The share of Bi replaced by As at which AlGaBi2 (P-4m2) attains a density of 5.65 g/cm³, within 0.10 g/cm³, is sought through calculations with PET-OMat-S in UPET 0.3.1. The runs are restricted to 0, 25, 50, 75 and 100 %.

The first run, at 25 %, gives 6.02 g/cm³. To learn which way lowers the value, which is too high, a second run at 75 % follows, with 5.04 g/cm³. A linear estimate places the target at about 44 %. The run at the nearest setting, 50 %, yields 5.60 g/cm³. With 5.60 g/cm³ at 50 %, the target of 5.65 g/cm³ is met in three runs.